# Matching a required mean nearest-neighbour distance within crystals that contain tantalum

Sought: one of 11 crystals that contain tantalum with a mean nearest-neighbour distance of 2.350 Å, within 0.030 Å. Candidates are calculated one at a time with PW91 in VASP 6.6.1. Known mean atomic mass of the candidates:

| candidate | structure | mean atomic mass (u) |
|---|---|---|
| Ta2VN3 | P-6 | 75.81 |
| TaNb | CsCl type | 136.93 |
| Ta2NbN3 | P-6 | 82.80 |
| TaSnPbC | P3m1 | 129.72 |
| TaRu3W4 | P4/mmm | 152.44 |
| ScTaO4 | P-4m2 | 48.32 |
| TaAlCo2 | P4/mmm | 81.45 |
| TaNbCN | P3m1 | 74.97 |
| TaNi6SiGe | P-6 | 70.42 |
| TaWSi3Ge | Amm2 | 86.95 |
| LaTaO4 | P-4m2 | 63.98 |

For crystals that contain tantalum, earlier results link a higher mean atomic mass to a larger mean nearest-neighbour distance in most cases. The choice follows this rule.

The first candidate is TaRu3W4, with a mean nearest-neighbour distance of 2.728 Å.

This is too high, so the next candidate has a lower mean atomic mass: TaSnPbC, with 129.72 u. It gives 2.343 Å.

This is within the tolerance, and the search stops at this crystal after two runs.